Here we search for one setting. What pressure brings the band gap of MoH3F3 (R3m) to 4.27 eV? We accept any result within 0.01 eV. The runs use VASP with HSE06+D3. The available settings are 0, 4, 8 and 12 GPa. No values in between can be computed here.

The first run is at 0 GPa. It gives 4.15 eV. The first run sat at the edge of the available settings. Its result was too low, so every remaining candidate lies on one side. We try 8 GPa and get 4.34 eV. From a straight line through the last two results, we expect the target near 5.1 GPa. The nearest setting on offer is 4 GPa. There we get 4.26 eV. The result lies within the tolerance. The search is over after three runs.